For W2Te3Se (single layer), we look for the biaxial strain in its plane at which the mean nearest-neighbour distance comes to 2.689 Å, allowing 0.001 Å either way. We use PET-OMAD-S in UPET 0.3.1 for each calculation. For this question, the runs are limited to -0.75, 0, +0.75 and +1.5 %. Other settings cannot be computed here.

We start at 0 % and get 2.679 Å. Our result is too low, so we need to move the setting. We know that stretching a crystal usually moves its atoms apart. That points us to +1.5 %, which gives 2.689 Å. Good, that lies within the tolerance of the target value. The search ends here.